**Candidates from films with (001) faces with a required electron affinity**

The question here is which of 9 films with (001) faces has an electron affinity of 1.457 eV, within 0.100 eV. The electron affinity is calculated one candidate at a time with optB88-vdW in SIESTA. The geometries were taken from an earlier relaxation with PBEsol.

Previous calculations have established the band gap of each candidate. These values are collected here.

```
candidate	crystal structure	film	band gap (eV)
ZrGeO4(001)	I4_1/a	5.3 Å	3.63
Ta3N5(001)	Cmcm	5.1 Å	0.73
Hf3TiO8(001)	Immm	10.1 Å	1.52
Ge(001)	diamond	7.1 Å, H-capped	1.48
LaNbO4(001)	I4_1/a	8.6 Å	3.84
Ba2PbO4(001)	I4/mmm	13.3 Å	1.54
Y2O3(001)	P-42_1c	11.7 Å	2.65
TiMoN2O2(001)	C2/m	12.6 Å	1.29
TiO2(001)	Pnma	13.5 Å	2.65
```

Earlier results for films with (001) faces show that those with a larger band gap mostly have a smaller electron affinity. This guides the choice of the next candidate.

1. The search begins with Ba2PbO4(001). Its calculated electron affinity is 2.153 eV.
2. That is above the target, so we choose Y2O3(001), whose band gap of 2.65 eV is larger. It gives 1.442 eV.

Since this is within the tolerance of the target, no further crystals need to be examined.